# Matching a set formation energy within crystals that contain chromium

Among 11 crystals that contain chromium, one with a formation energy within 0.070 eV/atom of −0.906 eV/atom is sought. Calculations with PBE in Quantum ESPRESSO 7.5 are run for one candidate at a time. Already available for all candidates is the mean atomic mass, given in this table.

| candidate | mean atomic mass (u) |
|---|---|
| Ba2CrSi2O8 (P4bm) | 39.3 |
| Cr2PdRuP4 (P-3m1) | 54.4 |
| Cr3Ga2W3 (Pmm2) | 105.9 |
| V3Cr3Ga2 (Pmm2) | 56.0 |
| MnCrSO (Pm) | 38.7 |
| Sr3CrN3 (P6_3/m) | 51.0 |
| CrNi6Mo (Pmm2) | 62.5 |
| TiCrC2 (P4/mmm) | 31.0 |
| Mn2CrCo (Pmm2) | 55.2 |
| CrMoSiGe (P2_1) | 62.2 |
| CrGa2O4 (spinel) | 36.5 |

Within crystals that contain chromium, earlier results point to a higher formation energy for those with a higher mean atomic mass, in most cases. This serves as a guide in the search.

A first calculation for V3Cr3Ga2 yields a formation energy of −0.105 eV/atom.

The result exceeds the target. Moving to a lower mean atomic mass, the next candidate is CrGa2O4 (36.5 u), which gives −1.574 eV/atom.

The last two results, joined by a straight line, point to a mean atomic mass near 45.4 u. Next is Sr3CrN3, whose mean atomic mass of 51.0 u is the closest remaining. The result is −0.848 eV/atom.

That makes it the crystal sought, and the search stops after three runs.